**Search of crystals of space group P4/mmm by Young's modulus**

Among 11 crystals of space group P4/mmm, which one has a Young's modulus of 341 GPa, within 10 GPa? Calculations with PET-OMat-S+D3(BJ) in UPET 0.3.1 check one candidate at a time. We already have the mean nearest-neighbour distance of each candidate from earlier calculations. They are listed below.

| candidate | mean nearest-neighbour distance (Å) |
|---|---|
| Sc5InN6 | 2.226 |
| ScAl2InN4 | 2.140 |
| CsRbCa2I6 | 3.299 |
| CsNaPb2Cl6 | 3.077 |
| Sc2AlInN4 | 2.102 |
| CsPbBrCl2 | 3.093 |
| LiMg6InO8 | 2.073 |
| K2NiCl4 | 2.483 |
| YSc2AlN4 | 2.092 |
| K2CuCl4 | 2.544 |
| ScInN2 | 2.285 |

Among crystals of space group P4/mmm, earlier results link mean nearest-neighbour distance and Young's modulus. A larger mean nearest-neighbour distance mostly means a lower Young's modulus. We pick candidates on that basis. First candidate: CsPbBrCl2. Result: 25 GPa. The result is below the target. We pick a crystal with a smaller mean nearest-neighbour distance. This is ScAl2InN4, at 2.140 Å. It gives 357 GPa. From the last two results, a straight line points to a mean nearest-neighbour distance near 2.186 Å. Sc5InN6 is nearest among the rest, at 2.226 Å. It gives 343 GPa. The result meets 341 GPa. This is the crystal we sought, found after three runs.